This section finds the strain along [110] under uniaxial stress giving Pb4Te3Se (Pm-3m) a density of 7.885 g/cm³, within 0.004 g/cm³, using PET-MAD-S 1.6 calculations in UPET. No runs are provided outside the set -2, -1, 0, +1 and +2 %.

At 0 %, the first calculation yields 7.908 g/cm³. Value so far: too high. Physically, stretching a crystal usually lowers its density. The search therefore moves to +2 %, with the result 7.866 g/cm³. A linear estimate based on the last two runs gives +1.1 %. The closest available setting is +1 %. It yields 7.886 g/cm³. The result matches 7.885 g/cm³ within the tolerance. The search ends after three runs.